# Finding a target transverse speed of sound among crystals that contain tin

Which of 11 crystals that contain tin has a transverse speed of sound of 4.4 km/s, within 0.1 km/s? The transverse speed of sound is calculated for one candidate at a time, with MACE-MPA-0 in MACE 0.3.16.

Known beforehand is the mean atomic mass of each candidate:

\begin{tabular}{lr}
\hline
candidate & mean atomic mass (u) \\
\hline
AuRhSn2 (P-3m1) & 134.32 \\
SiSn (zinc blende) & 73.40 \\
HfSiGeSnO8 (P-1) & 43.83 \\
SnPb3Te4 (Cmmm) & 156.34 \\
Mg4SiSnO8 (F-43m) & 26.57 \\
Si7Ge8Sn (F-43m) & 56.02 \\
Cu3Sn (P6\_3/mmc) & 77.34 \\
ZnAg2SnO4 (C2/m) & 57.98 \\
HfSnO3 (R3m) & 69.04 \\
Si9Sn5 (R3m) & 60.45 \\
Zr2GeSnO8 (I-42m) & 41.81 \\
\hline
\end{tabular}

We can use a trend here. Earlier results for crystals that contain tin show that the transverse speed of sound is mostly lower where the mean atomic mass is higher. This points to the next candidate.

The first candidate is Cu3Sn. Its transverse speed of sound comes out at 2.0 km/s.

This falls short. A lower mean atomic mass should help, so Mg4SiSnO8 is tried. Its mean atomic mass is 26.57 u, its result 4.4 km/s.

This is within the tolerance. It is the crystal we were looking for.